Consider 9 crystals of space group R-3m that contain oxygen. Using PET-OMAD-S in UPET 0.3.1, we calculate the elastic constant C33 candidate by candidate until one reaches 178.8 GPa within 20.0 GPa.

For each candidate, the mean nearest-neighbour distance has been calculated before, and we gather these values in the table below.

```
candidate  mean nearest-neighbour distance (Å)
VAuO2                                    2.122
GaAuO2                                   2.017
LiGaO2                                   2.036
Ba2CuBrO2                                2.317
GaAgO2                                   2.018
LaOF                                     2.463
NaInO2                                   2.267
CoPtO2                                   1.910
NaScO2                                   2.199
```

For crystals of space group R-3m that contain oxygen, earlier results indicate that mean nearest-neighbour distance and elastic constant C33 mostly run against each other. A larger mean nearest-neighbour distance tends to mean a smaller value of elastic constant C33, and we let this steer the search.

We start with NaInO2, for which the calculation gives 137.2 GPa.

We are below the target and therefore move to a smaller mean nearest-neighbour distance. For NaScO2, at 2.199 Å, we find 168.5 GPa.

The result meets the condition, so this is the crystal sought, found after two runs.